**Finding the biaxial strain in the (001) plane that gives BP (zinc blende) the wanted density**

We want to know at what biaxial strain in the (001) plane the density of BP (zinc blende) comes to 2.93 g/cm³, give or take 0.01 g/cm³. To find out, we run LDA in CP2K. Calculations are limited to this set: -3, -1.5, 0, +1.5 and +3 %.

At 0 %, our first calculation gives 3.07 g/cm³.

The result so far is too high. Since stretching a crystal usually lowers its density, the next run uses +3 %, which gives 2.93 g/cm³.

This value is close enough to the target, and we stop after two runs.